**Screening crystals of space group C2/c by formation energy**

Here the search runs over 12 crystals of space group C2/c. The aim is a formation energy of −2.621 eV/atom, within 0.100 eV/atom, and each candidate is calculated separately with PBEsol in GPAW. The mean atomic mass is already known for all candidates. It is listed in the following table.

\begin{tabular}{lr}
\hline
candidate & mean atomic mass (u) \\
\hline
ZnCdSi2O6 & 33.00 \\
Al2Ge2O7 & 28.29 \\
NaNiTe2 & 84.22 \\
CaSi2O5 & 22.03 \\
MoP4 & 43.97 \\
MgSiO3 & 20.08 \\
CaSn2O5 & 44.69 \\
CaGe2O5 & 33.17 \\
Co4B3 & 38.31 \\
CaZnSi2O6 & 25.76 \\
PdSb2 & 116.65 \\
CaPb2O5 & 66.81 \\
\hline
\end{tabular}

Among crystals of space group C2/c, a higher mean atomic mass has mostly gone together with a higher formation energy in earlier results, and the search makes use of this.

1. First we calculate CaSn2O5, which gives −2.013 eV/atom.
2. Since the value is too high, the next candidate is CaZnSi2O6, with a lower mean atomic mass of 25.76 u. Its result is −2.644 eV/atom.

This crystal satisfies the search, which ends here after two runs.